The question now is which of 11 crystals that contain aluminium has a formation energy of -1.1200 eV/atom, to within 0.0600 eV/atom. I calculate the formation energy with SevenNet-l3i5 in SevenNet, one candidate at a time. For each candidate the volume per atom is already available from earlier calculations. I list them here.

```json
[
  {"candidate": "Al3BiAs2O12 (C2)", "volume per atom (Å³)": 15.17},
  {"candidate": "Al2CuIr (Cmmm)", "volume per atom (Å³)": 16.35},
  {"candidate": "Ta3AlC (Pm-3m)", "volume per atom (Å³)": 15.48},
  {"candidate": "Al4Ga8C3 (C2)", "volume per atom (Å³)": 19.42},
  {"candidate": "AlGaIn2As4 (P-4m2)", "volume per atom (Å³)": 26.61},
  {"candidate": "Ta3Al3N8 (Pm)", "volume per atom (Å³)": 13.59},
  {"candidate": "La3AlO (Pm-3m)", "volume per atom (Å³)": 25.55},
  {"candidate": "AlInCuO4 (R3m)", "volume per atom (Å³)": 11.55},
  {"candidate": "AlInCu2O4 (P312)", "volume per atom (Å³)": 12.12},
  {"candidate": "YSc4Al2N7 (I4mm)", "volume per atom (Å³)": 11.37},
  {"candidate": "LaYAl2O6 (P2_1/c)", "volume per atom (Å³)": 13.47}
]
```

Among crystals that contain aluminium, a larger volume per atom has mostly gone with a higher formation energy in earlier results, so I let that steer the search.

I start with Al4Ga8C3, whose formation energy comes out at 0.2035 eV/atom.

The result is too high. The next candidate should have a smaller volume per atom, so I take AlInCu2O4, with 12.12 Å³, and obtain -1.5698 eV/atom.

A linear estimate from the last two runs gives a volume per atom of about 13.97 Å³. The closest candidate still available is Ta3Al3N8, at 13.59 Å³, and it comes out at -1.1219 eV/atom.

The result lies within the tolerance of the target, which makes this the crystal I wanted.